Selecting from films with (010) faces that contain silicon by work function

The work function should be 4.53 eV, within 0.03 eV. Candidates: 12 films with (010) faces that contain silicon, calculated in turn with PBEsol in VASP.

From earlier calculations, the mean nearest-neighbour distance of each candidate is known:

| candidate | crystal structure | film | mean nearest-neighbour distance (Å) |
|---|---|---|---|
| CoCuSiGe(010) | Pmc2_1 | 5.7 Å | 2.31 |
| TiSiGe(010) | Fdd2 | 8.6 Å | 2.56 |
| W3MoSi8(010) | Cmmm | 7.8 Å | 2.54 |
| NbW2MoSi8(010) | Cmmm | 11.9 Å | 2.55 |
| TiSi2(010) | Fddd | 12.3 Å | 2.50 |
| Ti2Ni2SiGe(010) | P2_1/m | 5.5 Å | 2.38 |
| CoNi3Si2(010) | P2_1/m | 3.7 Å | 2.31 |
| CeSi(010) | Pnma | 5.8 Å | 2.70 |
| HfTiSi4(010) | Amm2 | 7.2 Å | 2.49 |
| Si3GeC2(010) | Cc | 15.2 Å | 1.96 |
| Ti2CoPtSi2(010) | P2_1/m | 7.4 Å | 2.33 |
| TiCoSi(010) | Pnma | 7.3 Å | 2.31 |

For films with (010) faces that contain silicon, earlier results link mean nearest-neighbour distance and work function: where the mean nearest-neighbour distance is larger, the work function is mostly smaller. This sets the order of the search. The search starts at Ti2CoPtSi2(010), which gives a work function of 4.62 eV. Too high, so a crystal with a larger mean nearest-neighbour distance is next: Ti2Ni2SiGe(010) (mean nearest-neighbour distance 2.38 Å). It gives 4.60 eV. Drawing a straight line through the last two results gives about 2.55 Å for the mean nearest-neighbour distance. Of those left, NbW2MoSi8(010) (2.55 Å) is nearest: 4.47 eV. A linear estimate puts the target at a mean nearest-neighbour distance of about 2.47 Å. HfTiSi4(010) comes nearest with 2.49 Å and yields 4.55 eV. That is within the tolerance around the target of 4.53 eV, so this crystal is the answer. The search took four runs.